**Matching a target minimum direct gap within a set of crystals that contain nitrogen**

Objective: one of 8 crystals that contain nitrogen with a minimum direct gap of 1.053 eV, to within 0.100 eV. Method: WC in PySCF, one candidate per run. Structural relaxation was performed with r2SCAN before the property calculations.

The following table lists the known mean atomic mass of each candidate.

| candidate | mean atomic mass (u) |
|---|---|
| ScInN2 (P3m1) | 47 |
| GaInN2 (P3m1) | 53 |
| HfSi5N8 (Pm) | 31 |
| YN (P6_3/mmc) | 51 |
| GaInN2 (I-42d) | 53 |
| Si5GeN8 (Pm) | 23 |
| Hf2GeN4 (P-3m1) | 69 |
| Hf2CN4 (P-3m1) | 61 |

The selection is guided by earlier results for crystals that contain nitrogen: in these, the minimum direct gap mostly falls as the mean atomic mass rises.

1. For Si5GeN8, the first candidate, the calculated minimum direct gap is 4.247 eV.
2. The next candidate, Hf2CN4, has a higher mean atomic mass of 61 u, chosen because the last result was too high. Its result is 2.777 eV.
3. This is above the target, so the next candidate has a higher mean atomic mass: Hf2GeN4, with a mean atomic mass of 69 u. It gives 0.554 eV.

We find no crystal that meets the criterion. The expected mean atomic mass lies between 61 u and 69 u, as inferred from the computed values and the rule used to select candidates. None of the candidates not yet computed has a mean atomic mass in that range. The closest computed value, 0.554 eV, belongs to Hf2GeN4.